The question is at which pressure the density of Al4Te2SeS (P3m1) reaches 3.716 g/cm³, within 0.010 g/cm³. We answer it with PET-OMat-S+D3(BJ) calculations in UPET. The available runs are at 0, 0.5, 1 and 2 GPa only.

Starting from 2 GPa, we obtain 3.935 g/cm³. We are too high at the moment. We know that pressure raises the density. That points to 0.5 GPa, which gives 3.780 g/cm³. Fit a straight line to the last two results and the target lands at roughly -0.12 GPa. At 0 GPa, the nearest setting, we get 3.713 g/cm³. The result matches 3.716 g/cm³ within the tolerance, which ends the search after three runs.